At which share of Se replaced by Te does the lattice parameter b of WMoSe3S (Pmn2_1) reach 13.31 Å, within 0.05 Å? Calculations with PBE+D3(BJ) in GPAW can answer this. Runs were possible at a fixed set of settings only. These were 0, 33.3, 66.7, 83.3 and 100 %.

The search begins at 0 %, with a result of 12.62 Å. A value that is too low at an end of the range leaves just one direction to go. So the search moves to 66.7 %. This run gives 13.30 Å. That meets the target of 13.31 Å, so the search is over.